## Candidate search by volume per atom across crystals of space group C2/m

Question: which of 17 crystals of space group C2/m has a volume per atom of 9.952 Å³, within 0.600 Å³? The volume per atom is calculated for one candidate at a time with PBEsol in VASP. Already available for all candidates is the mean atomic mass, shown below.

\begin{tabular}{lr}
\hline
candidate & mean atomic mass (u) \\
\hline
LiNiO2 & 24.41 \\
Ir3RuSi8 & 75.20 \\
Hf4Ta2NbC7 & 89.49 \\
CdHg4Te3Se2 & 145.55 \\
Al2CoRh & 53.95 \\
GaIn2Cu3O6 & 48.83 \\
Mg2SiGeO6 & 24.53 \\
Ge6Te3Se2S & 84.05 \\
Ta2Co3PtRu2 & 116.99 \\
AlIn4N5 & 55.63 \\
AlGaCu2O4 & 35.97 \\
NaCrO2 & 26.75 \\
K2MoO4 & 34.02 \\
Ge6C5 & 45.08 \\
Fe3Ni8Rh & 61.67 \\
TiAl6Mo & 38.21 \\
Ru3PbO8 & 53.20 \\
\hline
\end{tabular}

For crystals of space group C2/m, earlier results link a higher mean atomic mass to a larger volume per atom in most cases. The choice of candidates follows that trend.

A first calculation for Hf4Ta2NbC7 returns 11.616 Å³. The value is above target. A lower mean atomic mass should help, so Ir3RuSi8 (mean atomic mass 75.20 u) was run next and gives 15.160 Å³. The result for Ir3RuSi8 moved away from the target, against the rule of thumb, so mean atomic mass is not all that counts. The search continues. Next, TiAl6Mo, picked for its lower mean atomic mass of 38.21 u because the last value was too high. It returns 15.097 Å³. Too high. Moving to a lower mean atomic mass, the next candidate is LiNiO2 (24.41 u), which gives 8.269 Å³. Linear estimate from the last two results: a mean atomic mass of about 27.81 u. The closest candidate left is NaCrO2, at 26.75 u, which yields 9.995 Å³. Since this crystal fits, the search stops after five runs.